Target: a density of 6.963 g/cm³ for Nb2InCoS2 (Pm), within 0.010 g/cm³. The biaxial strain in the (001) plane is varied in SevenNet-0 runs with SevenNet 0.13.0. We can run at -1.5, 0, +1.5 and +3 % only.

A first run at 0 % yields 7.054 g/cm³.

Because stretching a crystal usually lowers its density, a value that is too high points to +1.5 % as the next setting. It gives 6.959 g/cm³.

With 6.959 g/cm³ at +1.5 %, the target is reached after two runs.

Exactly 6.963 g/cm³ would lie at about +1.44 %, interpolated between runs.